Finding the biaxial strain in the (001) plane that gives ZrHfTi3W3Si8 (Pmm2) a wanted mean nearest-neighbour distance

Using PET-OMAD-S in UPET 0.3.1, we calculate the mean nearest-neighbour distance of ZrHfTi3W3Si8 (Pmm2) at several values of the biaxial strain in the (001) plane until it reaches 2.5860 Å, within 0.0030 Å. Here the available settings are -1.2, 0, +1.2 and +2.4 %, and results exist for no others.

Starting at +2.4 %, the result is 2.6444 Å. We know that stretching a crystal usually moves its atoms apart. With the value so far too high, this tells us to continue with 0 %, and that run yields 2.6035 Å. The linear estimate from the last two runs is about -1.0 %, so the next run is at the nearest available setting, -1.2 %. It gives 2.5859 Å. The result agrees with 2.5860 Å to within the tolerance, and no further runs are needed.

In order of execution, the runs just described are summarised below.

```
strain (%)  mean nearest-neighbour distance (Å)
2.4                                      2.6444
0                                        2.6035
-1.2                                     2.5859
```